Sought here is a crystal among 12 crystals that contain gallium with a band gap of 2.6 eV, within 0.1 eV. Values come from PBEsol0 in VASP, one candidate at a time. Prior to these calculations, r2SCAN was used to relax the structures.

Known values of mean atomic mass for the candidates are as follows.

```
candidate,mean atomic mass (u)
Al3Ga3SbAs3P2 (P31m),58.2
Al4Ga3InN8 (Cm),34.0
AlGaIn2As4 (Cm),78.3
GaInAg2Se4 (I-4),89.5
Sc3Al3Ga2P8 (Cmm2),37.7
GaInAs2 (P3m1),83.6
AlGa3InP5 (R3m),50.6
MgGaInO4 (R3m),39.0
GaIn3N4 (Pm),58.8
Al3Ga3Sb2As3P (P31m),65.8
GaIn3N4 (P3m1),58.8
GaIn4Sb5 (Imm2),113.8
```

Earlier results for crystals that contain gallium show that those with a higher mean atomic mass mostly have a smaller band gap. This guides the choice.

The first candidate is GaInAs2, and its band gap comes out as 1.1 eV. That is too low, so a crystal with a lower mean atomic mass is next: AlGa3InP5, whose mean atomic mass is 50.6 u. It gives 2.5 eV. This crystal is the one sought, matching 2.6 eV. The search ends after two runs.